**Tuning the mean nearest-neighbour distance of KSrCO3F (P-6m2) through the strain along [0001] under uniaxial stress**

To find the strain along [0001] under uniaxial stress at which KSrCO3F (P-6m2) attains a mean nearest-neighbour distance of 1.841 Å, within 0.002 Å, we performed a series of PBEsol calculations with VASP. Since runs are possible only at 0, +1.5, +3 and +4.5 %, the answer is restricted to these values.

An initial calculation at 0 % yields 1.829 Å. It is known that stretching a crystal usually moves its atoms apart. As the current result was too low, this pointed to +1.5 % as the next setting, and the run there gave 1.842 Å. The result is thus within the tolerance, and the search concluded after two runs in total. An interpolation between the calculated points places the exact value of 1.841 Å at approximately +1.38 %.